We want a lattice parameter c of 5.3732 Å for BeCl2 (Ibam), within 0.0070 Å. The setting to change is the share of Cl replaced by Te. All runs are rev-vdW-DF2 calculations in VASP 6.6.1. We can only run the calculation at 0, 5, 12.5 and 25 %. No other settings are available.

We start at 5 %. The result is 5.2538 Å.

Too low. With only one point, the direction is unclear. A run at 0 % gives 5.2226 Å.

A linear estimate puts the target at about 24.1 %. We choose the nearest setting, 25 %. The run gives 5.3700 Å.

That is within the tolerance, so the search stops here.